This search looked for the biaxial strain in the (001) plane that brought the volume per atom of Zr4HfNbN6 (Cm) to 12.270 Å³, with a tolerance of 0.050 Å³, using r2SCAN in VASP. Runs were possible only at the following settings: -3, -1.5, 0, +1.5 and +3 %.

The first run, at -3 %, gave 11.280 Å³. At this point the result was too low. It is known that stretching a crystal usually gives it more volume. The search therefore moved to -1.5 %, which gave 11.512 Å³. The last two runs, joined by a straight line, pointed to about +3.4 %. At +3 %, the closest available setting, the result was 12.248 Å³. This value was accepted as within the tolerance, which ended the search.